Si4GeSn (Imm2): reaching a target density by varying the biaxial strain in the (001) plane

The aim is a density of 3.767 g/cm³ for Si4GeSn (Imm2), within 0.007 g/cm³, by changing the biaxial strain in the (001) plane. Each setting was calculated with PBEsol, using VASP. Since the calculations can only be done at -2.25, -1.5, -0.75 and 0 %, the question really comes down to which of these settings gets closest.

Starting at 0 %, the value is 3.721 g/cm³. The current result is too low, and stretching a crystal usually lowers its density. Putting those two together, the next setting to try was -0.75 %. It gave 3.755 g/cm³. Still not there, although the change went the right way. The next setting is -1.5 %, further on, and it gives 3.789 g/cm³. The search ends without a match. The target of 3.767 g/cm³ falls between the results for the neighbouring settings -1.5 % and -0.75 %, and both miss it by more than the tolerance. -0.75 % comes closest, with 3.755 g/cm³. Interpolating linearly, the target would be reached at roughly -1.01 %.